The task is to identify, among 8 crystals of space group Cm, one with a Debye temperature of 426.0 K within 5.0 K. Calculations with EAM in LAMMPS 22 Jul 2025 are carried out for one candidate at a time. For each candidate, the volume per atom has been determined in earlier calculations. These values are as follows.

| candidate | volume per atom (Å³) |
|---|---|
| FeCoNi4Pt3 | 11.9 |
| TaAgW3 | 16.9 |
| Ni5Cu | 11.2 |
| FeCo2Pd3 | 13.2 |
| Co4NiCu | 11.2 |
| Co5Cu | 11.2 |
| NiPt3W | 14.6 |
| Co3Ni3Pd4 | 12.8 |

The choice among the candidates draws on earlier results for crystals of space group Cm, in which those with a larger volume per atom mostly have a lower Debye temperature.

The search started from TaAgW3, for which the calculated Debye temperature is 314.2 K. The last result is too low, so a crystal with a smaller volume per atom was taken next: FeCo2Pd3, with a volume per atom of 13.2 Å³. It gave 303.5 K. The result for FeCo2Pd3 did not follow the rule of thumb and moved away from the target. The volume per atom is therefore not the sole determinant, and the search continues. Since the value falls short of the target, the next candidate was chosen with a smaller volume per atom. This is Ni5Cu, at 11.2 Å³, and the result was 425.3 K. The search ends with Ni5Cu, whose value of 425.3 K satisfies the target of 426.0 K. In total, three runs were required.